## Finding the strain along [1-100] under uniaxial stress that gives MoS2 (P6_3/mmc) the wanted density

The aim is to locate the strain along [1-100] under uniaxial stress for which MoS2 (P6_3/mmc) has a density of 5.21 g/cm³, accurate to 0.01 g/cm³, and CP2K 2026.2 calculations at the LDA level serve this purpose. Calculations are available only at -2, -1, 0, +1 and +2 %, so the answer has to be drawn from these settings.

The first run, at 0 %, gives 5.23 g/cm³.

The result so far was too high, and since stretching a crystal usually lowers its density, the next run used +1 %, which gave 5.20 g/cm³. This value is within the tolerance of the target, so no further runs were needed, and the search was complete after two runs.